## Progress report: searching crystals that contain potassium for a given band gap

My aim is a crystal among 14 crystals that contain potassium with a band gap of 1.5 eV, give or take 0.1 eV. I run HSE06 calculations in VASP for one candidate after another. Before these calculations, the structures had been relaxed with PBEsol. The mean atomic mass of each candidate is already known and is listed below.

| candidate | structure | mean atomic mass (u) |
|---|---|---|
| K2Mg2SbP | Imma | 46.59 |
| K2LiVS4 | Fddd | 33.04 |
| K4CdAs2 | R-3m | 59.81 |
| KAgO | I4/mmm | 54.32 |
| K4TiSe4 | P-43m | 57.79 |
| KMnTlF4 | I4mm | 53.49 |
| K2TeCl6 | Fm-3m | 46.50 |
| KCu3O2 | R-3m | 43.62 |
| K2AgP | Cmcm | 54.26 |
| KHCl2 | I4/mcm | 27.75 |
| K7NaSe4 | P-43m | 51.05 |
| KScTe2 | R-3m | 84.81 |
| K4Mg4SbAs3 | I4mm | 50.01 |
| KIn3Sb2Te2 | P-4m2 | 110.28 |

Earlier results for crystals that contain potassium show that those with a higher mean atomic mass mostly have a smaller band gap, and I used this to guide my choice.

1. I started with K4Mg4SbAs3. Its band gap comes out as 2.0 eV.
2. Above target, so the next candidate is K4TiSe4, with a higher mean atomic mass of 57.79 u. It gives 3.1 eV.
3. The rule of thumb failed for K4TiSe4, whose result moved away from the target. The mean atomic mass alone does not settle it, so the search continues. Since the result is too high, I moved to KScTe2, whose mean atomic mass is higher at 84.81 u. The result is 1.5 eV.

This is the crystal I was looking for, so the search ends after three runs.